Goal: a density of states near the Fermi level of 1.23 states/eV per atom for MnNi6Pd (P4/mmm), within 0.01 states/eV per atom, by adjusting the share of Ni replaced by Zn. All runs use PBEsol in Quantum ESPRESSO. The available settings are 0, 4.17, 8.33 and 16.67 %. I cannot run the calculation at any other value.

The run at 0 % comes first and gives 1.42 states/eV per atom. Because the first run, at the end of the range, gave a value that was too high, I could only move in one direction. I chose 4.17 % and obtained 1.38 states/eV per atom.

A linear estimate from the last two runs puts the target near 19.8 %, so I run at 16.67 %, the closest setting available. It gives 1.23 states/eV per atom. The run at 16.67 % meets the target of 1.23 states/eV per atom with 1.23 states/eV per atom, after three runs in total.